**Crystals of space group R3 selected by their effective electron mass**

We ask which of 12 crystals of space group R3 has an effective electron mass of 1.183 mₑ, within 0.060 mₑ. The effective electron mass is calculated with vdW-DF-cx in SIESTA 5.4.2, one candidate at a time. For each candidate, the table below lists the minimum direct gap obtained in earlier calculations.

| candidate | minimum direct gap (eV) |
|---|---|
| Sc2GaInO6 | 3.04 |
| Li2TaSbO6 | 2.97 |
| Ag3SBr | 1.02 |
| Ag3SCl | 0.98 |
| Sc2GaInSe6 | 1.06 |
| MgCdGeSnO6 | 1.27 |
| Sc2Br3F3 | 3.16 |
| Ag3SI | 1.11 |
| Sc2GaInS6 | 1.67 |
| GaIn3O6 | 1.27 |
| GaAsP2S6 | 1.07 |
| Sc2I3Br3 | 2.21 |

Earlier results for crystals of space group R3 show that those with a larger minimum direct gap mostly have a larger effective electron mass. This trend guides the choice among the candidates. The first candidate is Ag3SI, and its effective electron mass comes out as 0.179 mₑ. As the value is too low, the next candidate should have a larger minimum direct gap. For Sc2I3Br3, with 2.21 eV, the calculation gives 1.695 mₑ. Drawing a straight line through the two most recent results, the target corresponds to a minimum direct gap of roughly 1.84 eV. Of the candidates left, Sc2GaInS6 (1.67 eV) is nearest, and its result is 1.134 mₑ. Since this result falls within the tolerance, this is the crystal that was sought, found after three runs.